Among 9 crystals that contain molybdenum, one with a maximum zone-centre phonon frequency without LO shift of 471 cm⁻¹ is wanted, to within 20 cm⁻¹. The maximum zone-centre phonon frequency without LO shift is obtained for each candidate in turn with HSE06, using the unnamed plane-wave code. Previous calculations give the mean nearest-neighbour distance for each of the candidates. These values are set out in the table that follows.

| candidate | mean nearest-neighbour distance (Å) |
|---|---|
| TaMoN2 (Pmma) | 2.17 |
| V2FeMo (Heusler) | 2.55 |
| AlCu2Mo (P4/mmm) | 2.56 |
| TiMo2N (P4/nmm) | 2.18 |
| MoP (P6_3/mmc) | 2.43 |
| MoN (P6_3/mmc) | 2.14 |
| MoAs (P6_3/mmc) | 2.53 |
| Ta5Mo3 (P4/mmm) | 2.75 |
| Nb2Mo3 (I4/mmm) | 2.73 |

The choice is guided by earlier results for crystals that contain molybdenum: within that group, those with a larger mean nearest-neighbour distance mostly show a lower maximum zone-centre phonon frequency without LO shift.

The first calculation, for MoAs, yields 328 cm⁻¹. Too low, so the search moves to a smaller mean nearest-neighbour distance. MoP, at 2.43 Å, yields 466 cm⁻¹. Being within the tolerance, this crystal satisfies the search, and no further candidates are examined.